Among 12 crystals that contain magnesium, a crystal is sought whose Debye temperature is 170.0 K, to within 20.0 K. For this purpose the Debye temperature is calculated candidate by candidate with r2SCAN using VASP.

The table below lists the known mean atomic mass of each candidate.

```
candidate             mean atomic mass (u)
Mg2Ge (P4/nmm)                        40.4
Mg4CdSe3S2 (I-4m2)                    51.1
MgGeAsP (I2_12_12_1)                  50.7
Mg4TeSe3 (P-43m)                      57.7
MgCdHgSe3 (P3m1)                      95.7
Mg3CuO4 (Pm-3m)                       25.1
MgTiN2 (I-42d)                        25.0
MgS (zinc blende)                     28.2
MgHgTe2 (P-4m2)                      120.0
Mg3GaAs (Pm-3m)                       43.5
MgTe (rock salt)                      76.0
Mg3Sb (Cu3Au type)                    48.7
```

In earlier results for crystals that contain magnesium, the Debye temperature mostly falls as the mean atomic mass rises, a higher mean atomic mass going with a lower Debye temperature. This trend guides the selection. For the first candidate, Mg4CdSe3S2, the calculation gives 266.2 K. The value is too high. The next candidate is therefore Mg4TeSe3, whose mean atomic mass is higher, at 57.7 u, and for which 244.0 K is obtained. From a straight line through the two most recent results, a mean atomic mass of about 79.7 u is expected to meet the target. The next candidate is MgTe, whose mean atomic mass of 76.0 u comes closest, and the result is 295.9 K. Against the expectation from the rule of thumb, the value for MgTe lies further from the target. It follows that the mean atomic mass is not all that matters, and further candidates are examined. A crystal with a higher mean atomic mass is needed because the last value is too high. The choice falls on MgCdHgSe3 (mean atomic mass 95.7 u), which gives 182.3 K. The target of 170.0 K is met within the tolerance, and the search among the crystals ends here.